For In2TeSe (P-6m2), we search for the biaxial strain in the (0001) plane that brings the volume per atom to 33.72 Å³, accepting any result within 0.09 Å³. All runs use r2SCAN+D3(BJ) in GPAW 26.7.0. Runs are available at 0, +1.5, +3 and +4.5 % and at no other settings.

A first calculation at 0 % returns 32.48 Å³. The value obtained so far is too low. Since stretching a crystal usually gives it more volume, the next run uses +3 %, which gives 33.69 Å³. That is within the tolerance, and the search stops here, after two runs in total.